Looking for a crystal with a chosen ionisation energy among films that contain tellurium

Among 9 films that contain tellurium, I searched for the one whose ionisation energy is 5.8 eV, with a tolerance of 0.1 eV. I calculated the ionisation energy for each candidate in turn using WC in GPAW 26.7.0. For the geometry of each crystal I used structures relaxed earlier with PBE. I started from earlier calculations of the band gap, which I collected for all candidates in this table:

```
candidate          crystal structure    film  band gap (eV)
Pb2TeS(11-20)                   R-3m   8.9 Å            1.2
BiSbTe2Se(010)                    Cm   4.2 Å            1.4
Tl6TeO6(0001)                    R-3  11.2 Å            1.7
GeSn2Te2Se(11-20)               P3m1   4.3 Å            1.0
ZnTe(110)                zinc blende   4.4 Å            2.4
Ge2Sb2Te5(010)                    Cm  12.2 Å            0.5
GaAuTeS(11-20)                   R3m   8.5 Å            1.1
TeO2(010)                 P2_12_12_1  10.2 Å            2.9
CdTe(10-10)                   P3_221  13.3 Å            1.0
```

My choice was guided by a trend in earlier results for films that contain tellurium: those with a larger band gap mostly also have a higher ionisation energy.

For GaAuTeS(11-20), the first candidate, I got an ionisation energy of 5.3 eV.

To bring the result up, I went to Tl6TeO6(0001), which has a larger band gap (1.7 eV). Its result was 4.3 eV.

For Tl6TeO6(0001), the value went in the wrong direction, which shows that the band gap alone does not decide the result. I kept on with the search. Since the result was below the target, I moved to a larger band gap and tried TeO2(010) (2.9 eV), which gave 5.8 eV.

So this is the crystal I was searching for, and I stopped at this point.